### Finding the biaxial strain in the (0001) plane that gives Ce2SnPbO6 (R3) a chosen minimum direct gap

For Ce2SnPbO6 (R3), we look for the biaxial strain in the (0001) plane at which the minimum direct gap equals 1.274 eV within 0.007 eV. Each run uses PBEsol in VASP. Our calculations admit no settings other than 0, +1, +2 and +3 %.

A first calculation at 0 % returns 1.247 eV. An extreme setting starts the search, and its result falls short of the target. This leaves candidates on one side only. Among them, +2 % comes next and gives 1.309 eV.

The last two runs, joined by a straight line, point to roughly +0.9 %. We choose +1 %, the nearest available setting, and find 1.278 eV. With 1.278 eV at +1 %, we reach the target. The search takes three runs in all.